# A wanted change in volume per atom sought among cadmium-doped crystals

Calculations with r2SCAN in VASP are made for one candidate at a time, to find which of 8 cadmium-doped crystals has a change in volume per atom of 1.13 % within 0.10 %. The table below lists the distance to the site's neighbours of the candidates as known from earlier calculations.

```
candidate,crystal structure,defect,mean distance to neighbours (Å)
Al2In,CdI2 type,"Cd-doped, cell of 27 atoms",3.0682
Li2S,antifluorite,"Cd-doped, cell of 48 atoms",2.7208
NaSn5,P-42_1m,"Cd-doped, cell of 24 atoms",3.6125
SiC,P6_3mc,"Cd-doped, cell of 32 atoms",2.1664
BPO4,I-4,"Cd-doped, cell of 30 atoms",2.1106
GaIn2P3,P3m1,"Cd-doped, cell of 24 atoms",2.5240
Al2GaInSb4,P222,"Cd-doped, cell of 32 atoms",3.2025
Ga4PN3,P3m1,"Cd-doped, cell of 32 atoms",2.2099
```

Earlier results for cadmium-doped crystals show that a larger distance to the site's neighbours mostly goes with a smaller change in volume per atom. This is used to guide the choice.

Cd-doped NaSn5 is calculated first and yields 0.35 %.

As the value is too low, Cd-doped Al2In is calculated next, its distance to the site's neighbours being smaller at 3.0682 Å. The result is 1.59 %.

The last two results, joined by a straight line, suggest a distance to the site's neighbours of about 3.2701 Å. Among those left, Cd-doped Al2GaInSb4 (3.2025 Å) is closest, and it gives 0.64 %.

No crystal was found. To reach 1.13 %, a distance to the site's neighbours between 3.0682 Å and 3.2025 Å would be required according to the results and the search rule, and no untried candidate has one. The value for Cd-doped Al2In, 1.59 %, came closest.